## The strain along [11-20] under uniaxial stress at which SiC (P3m1) attains a given volume per atom

For SiC (P3m1), the aim is a volume per atom of 10.42 Å³, within 0.02 Å³, by adjusting the strain along [11-20] under uniaxial stress. Each run is calculated with non-SCC DFTB in DFTB+. No settings other than -3, -1.5, 0, +1.5 and +3 % were accessible to the calculations.

A first calculation at 0 % gives 10.54 Å³.

The result is too high, and because stretching a crystal usually gives it more volume, the search moves to −1.5 %, where the value is 10.43 Å³.

This is close enough to the target, and two runs suffice.